**The Debye temperature of crystals of space group R-3m that contain carbon: a search for a set value**

Which of 9 crystals of space group R-3m that contain carbon has a Debye temperature of 1509.64 K, within 20.00 K? We calculate the Debye temperature for one candidate at a time, with PBEsol in the unnamed code. The table shows the mean nearest-neighbour distance for each candidate. These values come from earlier calculations.

| candidate | mean nearest-neighbour distance (Å) |
|---|---|
| Lu2C | 2.38 |
| TaAlC2 | 2.17 |
| TaNb3C4 | 2.22 |
| Zr3NbC2N2 | 2.26 |
| VAlC2 | 2.07 |
| ZrAlC2 | 2.23 |
| NbAlC2 | 2.17 |
| In4C3 | 2.22 |
| SiC4 | 1.60 |

We choose the next candidate with a rule from earlier results. For crystals of space group R-3m that contain carbon, the Debye temperature is mostly lower when the mean nearest-neighbour distance is larger.

Our first choice is Lu2C. The calculated Debye temperature is 241.05 K.

The value is below the target. Next comes SiC4, whose mean nearest-neighbour distance is smaller at 1.60 Å. The result is 1499.81 K.

So this is the crystal we were looking for.